For Mn2FeSnC (P4/mmm), the pressure is sought at which the net spin moment per atom equals 0.544 μB, with a tolerance of 0.007 μB. The values are obtained from calculations with PBE in GPAW 26.7.0. The set of permitted settings comprises 0, 2, 4 and 8 GPa and nothing beyond these.

A first calculation is carried out at 0 GPa and returns 0.647 μB.

The search began at the edge of the range of settings, where the computed value proved too high. All remaining candidates lie on a single side, and among them 4 GPa is examined next, with a result of 0.542 μB.

With this result the target of 0.544 μB is met within the tolerance, and the search is complete.